Among 13 crystals of two elements, we look for one whose electronic permittivity is 2.1, to within 0.2. Each candidate is calculated separately with PBEsol, using VASP 6.6.1.

The table below summarizes the minimum direct gap of each candidate, taken from earlier calculations.

| candidate | structure | minimum direct gap (eV) |
|---|---|---|
| La2O3 | P6/mmm | 1.931 |
| KBr | P6_3/mmc | 4.197 |
| SrH2 | fluorite | 2.594 |
| BaS | P6_3/mmc | 2.504 |
| NaBr | rock salt | 4.080 |
| SrH2 | Pnma | 3.653 |
| SiO2 | Fd-3m | 5.480 |
| ZnS | NiAs type | 1.751 |
| KH | rock salt | 3.248 |
| SnS2 | I-42d | 1.753 |
| GeO2 | I4_1/amd | 2.905 |
| RbO | P-62m | 2.017 |
| SrSe2 | I4/mcm | 1.428 |

The choice is guided by what earlier results show for crystals of two elements. Within this group, a larger minimum direct gap mostly comes with a lower electronic permittivity.

We begin with GeO2, which gives 4.0. That lies above the target, so we look for a larger minimum direct gap. The choice is NaBr, whose minimum direct gap is 4.080 eV, and the result is 2.9. This is too high, so we turn to a crystal with a larger minimum direct gap: KBr, whose minimum direct gap is 4.197 eV. It gives 2.2. This is close enough to the target, so we have found the crystal in question.